The question was at which strain along [001] under uniaxial stress the mean nearest-neighbour distance of NaBiO2 (C2/c) comes to 2.245 Å, within 0.001 Å. We answered it with MACE-MPA-0 calculations in MACE. The accessible settings are restricted to -1.5, -0.75, 0, +0.75 and +1.5 %.

The starting point was 0 %, which gave 2.240 Å. So far the result is too low. It is known that stretching a crystal usually moves its atoms apart. The search therefore moves to +0.75 %. There the value is 2.244 Å. This lies within the tolerance of the target value. No further runs are needed.